Searching crystals of two elements for a target maximum zone-centre phonon frequency without LO shift

Which of 10 crystals of two elements has a maximum zone-centre phonon frequency without LO shift of 719.35 cm⁻¹, within 20.00 cm⁻¹? The maximum zone-centre phonon frequency without LO shift is determined for one candidate at a time with SIESTA 5.4.2 using vdW-DF-C09.

Earlier calculations provide the mean nearest-neighbour distance for every candidate, as summarised below.

```
candidate,structure,mean nearest-neighbour distance (Å)
TaS2,CdI2 type,2.47
SiTe2,CdI2 type,2.75
AlN,wurtzite,1.90
HgS,P6_3mc,2.56
WTe2,P6_3/mmc,2.75
InAs,zinc blende,2.65
MoS2,P6_3/mmc,2.41
SrB6,Pm-3m,1.90
SiGe,NiAs type,2.64
PdP2,I4/mmm,2.53
```

The choice of candidates was guided by earlier results for crystals of two elements, in which a larger mean nearest-neighbour distance is mostly accompanied by a lower maximum zone-centre phonon frequency without LO shift.

Beginning with SiTe2, one obtains a maximum zone-centre phonon frequency without LO shift of 301.24 cm⁻¹. Because the last value is too low, MoS2 is chosen next for its smaller mean nearest-neighbour distance of 2.41 Å, yielding 468.42 cm⁻¹. The value lies below the target, which points to a candidate whose mean nearest-neighbour distance is smaller. For AlN, with 1.90 Å, the result is 708.20 cm⁻¹. The crystal thus satisfies the requirement, and the search concluded after three runs.